Goal for W (bcc): find the thickness of a film with (001) faces at which its density of states near the Fermi level reaches 1.22 states/eV per atom, within 0.03 states/eV per atom. We calculate this with LDA in VASP 6.6.1. All geometries had been relaxed with PBE before this step. The available settings are limited to 6.4, 11.1, 15.9 and 20.7 Å, and the answer must be sought among these.

The first run, at 20.7 Å, gives 0.71 states/eV per atom. Since the first run already used an extreme setting and its value was too low, the search can only move one way. 15.9 Å is next and gives 0.78 states/eV per atom. Good direction, too small a step. Going further to 6.4 Å gives 1.21 states/eV per atom. Close enough to 1.22 states/eV per atom, so we're done.